Finding the share of Mg replaced by Cd that gives MgZnO2 (R3m) a chosen density

At which share of Mg replaced by Cd does the density of MgZnO2 (R3m) reach 4.3 g/cm³, within 0.1 g/cm³? Calculations with PBEsol in the unnamed plane-wave code answer this. Calculations are available only at the following settings: 0, 33.3, 66.7 and 100 %.

We start at 33.3 % and obtain 5.0 g/cm³.

This is too high, and a single run does not show which way to go. So a second run is made at 0 %. It gives 4.3 g/cm³. This is within the tolerance of the target, so the search ends here.